This entry determines, by SevenNet-l3i5 calculations in SevenNet 0.13.0, the pressure at which TiNbV2O8 (P2/m) attains a volume per atom of 10.824 Å³ within 0.020 Å³. Only the settings 0, 2.5, 5 and 7.5 GPa are open to calculation.

At 0 GPa the result is 11.093 Å³.

I next try 2.5 GPa, because the current value is too high and pressure lowers the volume per atom. The run gives 10.950 Å³.

From the last two runs, a straight line points to about 4.7 GPa. At 5 GPa, the nearest available setting, the result is 10.812 Å³.

With this value inside the tolerance, the search is complete after three runs.